Which of 11 crystals that contain carbon has a density of 2.84 g/cm³, within 0.30 g/cm³? To answer this, the candidates are calculated one at a time with PBE in CP2K 2026.2. The table below lists the mean atomic mass of each candidate. These values are already known.

```
candidate	structure	mean atomic mass (u)
Si4C	C2	25
ScC	rock salt	28
AlInTeC	R3m	70
ZrWC2	Pmm2	75
ZrSi3Ge2C2	R3m	43
HfNbC2	R-3m	74
VMoC2	R-3m	43
Si3C	Pmn2_1	24
Bi2SeC	Cm	127
SiSn2C	R3m	69
Zr3HfNb2C3N3	P31m	60
```

For crystals that contain carbon, a higher mean atomic mass mostly goes with a higher density. The search uses this as a guide. The first candidate is HfNbC2. Its density comes out as 10.46 g/cm³. This lies above the target. A crystal with a lower mean atomic mass is tried next: Si3C, at 24 u. The result is 2.68 g/cm³. This crystal fits. Two runs were made in all.